Using PBEsol in the unnamed plane-wave code, we search for the biaxial strain in the (001) plane at which the density of LaScTa2O8 (Cm) equals 6.873 g/cm³ within 0.010 g/cm³. Runs are possible only at -1.5, -0.75, 0, +0.75 and +1.5 %.

The first run, at 0 %, gives 7.022 g/cm³. It is known that stretching a crystal usually lowers its density. With the value too high, the next setting is +1.5 %, and it gives 6.870 g/cm³. This is close enough to the target, and the search ends after two runs. An interpolation between the runs gives about +1.470 % for exactly 6.873 g/cm³.